Finding a suitable static permittivity among crystals of space group I-42m

This example searches 10 crystals of space group I-42m for a static permittivity of 9.20, within 0.08. Using Quantum ESPRESSO 7.5 with PBEsol, we calculate the candidates one by one. Earlier calculations already give the band gap of each candidate, as listed in the table below.

| candidate | band gap (eV) |
|---|---|
| Mg2GaAgSe4 | 1.3 |
| KAg2PS4 | 1.2 |
| Al4AsP3 | 1.3 |
| K6ZnCdH10 | 3.4 |
| CsAg2PS4 | 1.1 |
| CaLi2GeO4 | 4.2 |
| Al2GaBN4 | 3.0 |
| MgZn3Se4 | 1.5 |
| MgCu2SiS4 | 1.6 |
| ZnBe3O4 | 4.4 |

Among crystals of space group I-42m, earlier results show a general pattern: where the band gap is larger, the static permittivity is mostly lower. This helps guide the search.

First we calculate K6ZnCdH10 and obtain 8.54.

As the value falls short of the target, a crystal with a smaller band gap is chosen next. This is MgCu2SiS4, at 1.6 eV, and the result is 9.20.

This matches the target within the tolerance, so this crystal is the one we were looking for.